Mo2Te3Se (P3m1): strain along [0001] under uniaxial stress required for a target band gap

For Mo2Te3Se (P3m1), the aim is a band gap of 0.61 eV, within 0.01 eV, by adjusting the strain along [0001] under uniaxial stress. Each run is calculated with rev-vdW-DF2 in VASP. Runs could be performed at -1.6, -0.8, 0, +0.8 and +1.6 % and at no other settings.

The initial run at 0 % yields 0.56 eV.

With the value too low and only one run so far, a second run at +0.8 % is needed. It yields 0.61 eV.

This is close enough to the target, and two runs suffice.